Biaxial strain in the (0001) plane as a means to set the volume per atom of Hf2Ta2NbC5 (R-3m)

Using Quantum ESPRESSO with PBEsol, we search for the biaxial strain in the (0001) plane that brings the volume per atom of Hf2Ta2NbC5 (R-3m) to 11.748 Å³ within 0.030 Å³. Calculations are available only at -2, -1, 0, +1 and +2 %.

At 0 %, the result is 11.437 Å³. With the value too low, the next step follows from physics: stretching a crystal usually gives it more volume. Hence +1 %, giving 11.592 Å³. The linear estimate is about +2.0 %. Its nearest available setting, +2 %, returns 11.748 Å³. This meets the target of 11.748 Å³ within tolerance, ending the search after three runs.